# The strain along a shortest lattice vector under uniaxial stress that gives GeSnSe2S2 (single layer) a chosen band gap

The task is to find the strain along a shortest lattice vector under uniaxial stress that brings the band gap of GeSnSe2S2 (single layer) to 0.517 eV, within 0.005 eV. Each run uses r2SCAN in VASP. Only the settings -2, -1, 0, +1 and +2 % are available for this search.

The first run, at 0 %, gives 0.539 eV. That exceeds the target. To learn which way to go, a second run at -2 % follows and returns 0.490 eV. A straight line through the last two runs reaches the target at about -0.9 %. The nearest available setting is -1 %, and it gives 0.514 eV. This lies within the tolerance, so the search stops here.

The table that follows collects the runs described above in chronological order.

\begin{tabular}{lr}
\hline
strain (\%) & band gap (eV) \\
\hline
0 & 0.539 \\
-2 & 0.490 \\
-1 & 0.514 \\
\hline
\end{tabular}